We look for the pressure at which Ba2ZrTiO6 (P4/mmm) has a band gap of 2.498 eV. A deviation of up to 0.008 eV is accepted. Each run is a PBEsol+D3(BJ) calculation with the unnamed plane-wave code. Only the settings 0, 4, 8, 12 and 16 GPa are available for runs.

At 0 GPa, the first calculation gives 2.336 eV. Run one sat at the edge of the available settings. The value it gave was too low. So the search can only move one way from here. Next up is 4 GPa, which gives 2.385 eV. From a linear estimate, the target lies at about 13.2 GPa. We pick 12 GPa, the nearest available setting, and get 2.468 eV. A linear estimate from the last two points puts the target near 14.9 GPa. We run 16 GPa, the closest setting. It gives 2.498 eV. This matches 2.498 eV within the tolerance. No further runs are needed.